Finding the strain along [010] under uniaxial stress that gives HfTi2WSi4 (Pm) a chosen density of states near the Fermi level

The question here is which strain along [010] under uniaxial stress brings the density of states near the Fermi level of HfTi2WSi4 (Pm) to 0.533 states/eV per atom, with a tolerance of 0.006 states/eV per atom. The runs were done with PBEsol in VASP. Only the settings -1, 0, +1 and +2 % are available for runs.

The search begins with a run at +2 %, which gives 0.642 states/eV per atom. Starting from an extreme setting gave a value that is too high. That leaves settings on one side only, and the next run, with +1 %, gives 0.598 states/eV per atom. The last step went the right way but not far enough, so we go further, to 0 %. It gives 0.558 states/eV per atom. From the last two runs, a linear estimate places the target at about -0.6 %. At -1 %, the nearest available setting, we obtain 0.529 states/eV per atom. This result is close enough to 0.533 states/eV per atom, so we stop here.

For reference, here are all the runs in the order they were carried out.

```json
[
  {"strain (%)": 2, "DOS within 0.2 eV of the Fermi level (states/eV per atom)": 0.642},
  {"strain (%)": 1, "DOS within 0.2 eV of the Fermi level (states/eV per atom)": 0.598},
  {"strain (%)": 0, "DOS within 0.2 eV of the Fermi level (states/eV per atom)": 0.558},
  {"strain (%)": -1, "DOS within 0.2 eV of the Fermi level (states/eV per atom)": 0.529}
]
```